# Looking through crystals that contain sodium for a suitable density

The task is to find which of 9 crystals that contain sodium comes to a density of 4.0 g/cm³, allowing 0.2 g/cm³. The candidates are calculated with PBEsol in VASP 6.6.1, one at a time.

Before the search starts, the mean atomic mass of each candidate is known. The values are given below.

\begin{tabular}{lrr}
\hline
candidate & structure & mean atomic mass (u) \\
\hline
Na6ICl5 & Cmmm & 36.84 \\
Na2CaYCuS4 & P-42m & 40.75 \\
Na3Ga2Tl3N6 & P-6 & 64.69 \\
NaAgH2O2 & Pma2 & 27.48 \\
KNaCl2 & P4/mmm & 33.25 \\
NaAg2 & cubic Laves & 79.58 \\
Na2LiTe3 & Cmcm & 72.62 \\
NaBi3 & P6\_3/mmc & 162.48 \\
KNa2IrF6 & Fm-3m & 39.13 \\
\hline
\end{tabular}

Among crystals that contain sodium, a higher mean atomic mass has mostly been found together with a higher density in earlier results, so this helped decide which candidate to try next.

The first calculation is for NaBi3 and gives 9.2 g/cm³.

Since the result is above the target, a crystal with a lower mean atomic mass is chosen next. This is Na2LiTe3, whose mean atomic mass is 72.62 u, and it gives 4.1 g/cm³.

Since this lies within the tolerance, this crystal is the one being searched for.